Target: an effective electron mass of 0.410 mₑ, within 0.020 mₑ. Candidates: 9 crystals of space group Cm. Each is calculated in turn with r2SCAN+rVV10 in the unnamed plane-wave code. Band gap for each candidate, from earlier calculations:

| candidate | band gap (eV) |
|---|---|
| Zr3HfSe12 | 0.59 |
| LaLuTa2S8 | 0.52 |
| Y2TiSiO7 | 4.86 |
| Mg4ZnCd2O7 | 1.87 |
| Sc3BiTe2Se4 | 1.12 |
| In6Se5S | 0.86 |
| Y2ZrSiO7 | 5.11 |
| Y2HfSiO7 | 5.14 |
| Sn3Pb3Te2SeS3 | 0.30 |

In earlier data on crystals of space group Cm, candidates whose band gap is larger mostly also have an effective electron mass that is larger. The next pick relies on this. The first candidate is Sn3Pb3Te2SeS3. Its effective electron mass is 0.166 mₑ. This is too low. The next candidate is Sc3BiTe2Se4, whose band gap is larger, at 1.12 eV. It gives 0.666 mₑ. A straight line through the last two points meets the target near a band gap of 0.70 eV. Among those left, Zr3HfSe12 is nearest with 0.59 eV. Its result is 0.422 mₑ. That matches 0.410 mₑ. Search done after three runs.